I want to know at what pressure the c-axis product of resistivity and mean free path of Ru (hcp) comes to 3.787 ×10⁻¹⁶ Ω m², within 0.005 ×10⁻¹⁶ Ω m², and I determine this from r2SCAN calculations run in the unnamed code. The settings open to me are 0, 4, 8, 12 and 16 GPa. Nothing in between can be run.

My first setting was 16 GPa, which gives 3.683 ×10⁻¹⁶ Ω m². I began at one end of the available settings. The value was too low, so the only settings left to try were on one side, and I continued with 8 GPa. It gave 3.732 ×10⁻¹⁶ Ω m².

The straight line through the last two results meets the target at about -1.0 GPa. At 0 GPa, the closest setting, the result is 3.786 ×10⁻¹⁶ Ω m². The result is within tolerance of the target, so no further runs are needed. Total: three runs.